# Zn (hcp): determination of the strain along [0001] under uniaxial stress required for a specified transverse strain

The aim is to establish, by PBEsol calculations in VASP, the strain along [0001] under uniaxial stress at which the transverse strain of Zn (hcp) equals -0.157 % to within 0.030 %. Calculations can only be run at the following settings: -2, -1, +1 and +2 %.

The initial run was made at -2 % and gave 0.361 %. It is known that a crystal that is stretched in one direction usually shrinks across it. As the present value is too high, the next run uses +1 %, which returns -0.085 %. That was in the right direction but short of the target. Going further, to +2 %, gives -0.171 %. That is close enough to the target, and the search stops at this point. For exactly -0.157 %, interpolation between the runs gives a setting of about +1.84 %.

For reference, all runs are tabulated below in chronological order.

```
strain (%)  transverse strain (%)
-2                          0.361
1                          -0.085
2                          -0.171
```